For Cs2SrV4O12 (P4/mmm), we want the strain along [001] under uniaxial stress that gives a transverse strain of 0.753 % within 0.080 %. Calculations with MACE-MPA-0+D3(BJ) in MACE 0.3.16 settle this. Keep in mind that runs can be done only at -3, -1.5, +1.5 and +3 %.

The search begins with a run at +1.5 %, which gives -0.371 %. The current result is too low. We know that a crystal that is stretched in one direction usually shrinks across it, so we move to -1.5 %, and the value there is 0.385 %. A straight line through the two latest results hits the target at about -3.0 %. The closest setting is -3 %, with a result of 0.792 %. That is within the tolerance, which ends the search after three runs.